### Finding the biaxial strain in the (001) plane at which Si2GeN4 (Pm) reaches a target minimum direct gap

The task is to bring the minimum direct gap of Si2GeN4 (Pm) to 3.840 eV, within 0.020 eV, by changing the biaxial strain in the (001) plane. Each run is a PBEsol calculation in Quantum ESPRESSO. The available settings are -1.5, 0, +1.5 and +3 %. Runs at any other setting are not possible.

We start at 0 %. The result is 3.785 eV.

We are below the target. To find the direction, we also run at -1.5 %. This gives 3.839 eV. This meets the target. The search is over after two runs.